# SiGe (P-6m2): setting density by biaxial strain in the (10-10) plane

This search looks for the biaxial strain in the (10-10) plane at which the density of SiGe (P-6m2) comes to 3.91 g/cm³, to within 0.01 g/cm³. MS2 calculations, run in GPAW. Runs are possible only at -1.5, -1, -0.5 and 0 %.

The starting run, at -1.5 %, yields 4.00 g/cm³. As stretching a crystal usually lowers its density, a value that is too high calls for a step toward -0.5 %. That run gives 3.94 g/cm³. The last two runs put the target at about 0.00 % on a straight line. The closest setting, 0 %, gives 3.91 g/cm³. That meets the target of 3.91 g/cm³ within tolerance. Search closed after three runs.